Adjustment of the mean nearest-neighbour distance of Ga3InAs4 (Amm2) through the biaxial strain in the (001) plane

For Ga3InAs4 (Amm2), the biaxial strain in the (001) plane is sought at which a mean nearest-neighbour distance of 2.4935 Å is obtained, with a tolerance of 0.0020 Å. All runs were carried out with r2SCAN in GPAW. The settings accessible to the calculations are restricted to 0, +1.5, +3 and +4.5 %.

At +4.5 %, a value of 2.5185 Å is obtained. Because stretching a crystal usually moves its atoms apart, and the current value is too high, the search was moved to +3 %. There, 2.5050 Å was obtained.

Assuming a linear dependence between the last two points, the target would be reached at about +1.7 %. At +1.5 %, the nearest setting available, 2.4923 Å is obtained. Since the deviation from 2.4935 Å is within the tolerance, this setting was accepted and the search was terminated after three runs.